## Finding a crystal with a given minimum direct gap among crystals that contain potassium

The search covers 17 crystals that contain potassium, with the goal of a minimum direct gap of 1.77 eV within 0.20 eV. One candidate at a time is calculated with PBEsol, run in GPAW.

The table below gives the known mean atomic mass of every candidate.

| candidate | mean atomic mass (u) |
|---|---|
| K2AgCl3 (P-3m1) | 49 |
| KNa2Cl3 (Immm) | 32 |
| KH (rock salt) | 20 |
| KNa2BiF6 (Fm-3m) | 41 |
| KClF2 (R-3m) | 28 |
| K2SeBr6 (Fm-3m) | 71 |
| RbKCd2F6 (P4/mmm) | 46 |
| K2VAgSe4 (Fddd) | 69 |
| RbK5Cl6 (C2/m) | 41 |
| K3NaSe2O6 (P-3) | 33 |
| K3Nb3B2O12 (P31m) | 30 |
| K2Ag2TeSe (P4mm) | 83 |
| K2ZnF4 (I4/mmm) | 31 |
| Rb2KAlF6 (Fm-3m) | 35 |
| K3Ag3As2 (R-3m) | 74 |
| K2PtCl6 (P4/mnc) | 54 |
| K2GeSnBr6 (Pm) | 75 |

In earlier results for crystals that contain potassium, candidates with a higher mean atomic mass have mostly had a smaller minimum direct gap. This is used here to narrow the choice.

Starting with KNa2Cl3, we obtain 4.92 eV. To bring the value down toward the target, we move to a higher mean atomic mass with K2SeBr6, whose mean atomic mass is 71 u. Its result is 1.90 eV. Its result matches the target of 1.77 eV within the tolerance, so the search stops after two runs with this crystal.